# Finding the pressure that gives LaS (rock salt) a chosen volume per atom

The task is to find the pressure at which LaS (rock salt) has a volume per atom of 24.34 Å³, to within 0.02 Å³. The calculations use PBEsol in GPAW. Only the following settings are available for runs: 0, 0.5, 1 and 1.5 GPa.

Starting at 0 GPa, we find 24.47 Å³.

Our current result is too high. We know that pressure lowers the volume per atom, and this tells us to move to 0.5 GPa. There the value is 24.34 Å³.

The value falls within the tolerance, so no further runs are needed. In all, the search took two runs.